# Finding the biaxial strain in the (0001) plane that gives GaAlN2 (P3m1) a target minimum direct gap

The target here is a minimum direct gap of 3.68 eV for GaAlN2 (P3m1), accepted within 0.02 eV. Runs at different values of the biaxial strain in the (0001) plane are calculated with G0W0@PBE in ABINIT 10.8.3 until one meets it. Before these calculations, the structures had been relaxed with a different method, PBE. Runs are available only at the following settings: 0, +0.75, +1.5 and +2.25 %.

Starting at 0 %, the calculation returns 3.86 eV.

The first run used the setting at one end of the available range, and its result was too high. Only settings on one side of it remain, so the next run uses +1.5 %, which gives 3.69 eV. With this result inside the tolerance, the workflow stops, having used two runs in total.